The task is to locate the biaxial strain in the (0001) plane at which Ti3Nb3Al2C4 (P-3m1) reaches a density of 5.39 g/cm³, with a tolerance of 0.01 g/cm³. Calculations were done with r2SCAN in VASP 6.6.1. Runs are available only at -1, 0, +1 and +2 %.

Starting at -1 % yields 5.62 g/cm³.

At this stage the value is too high. Given that stretching a crystal usually lowers its density, +1 % is the setting to try. It returns 5.47 g/cm³.

Drawing a straight line through the last two results puts the target near +2.1 %. At +2 %, the nearest setting available, the result is 5.39 g/cm³.

This lies within tolerance of the target of 5.39 g/cm³, and the search ends after three runs.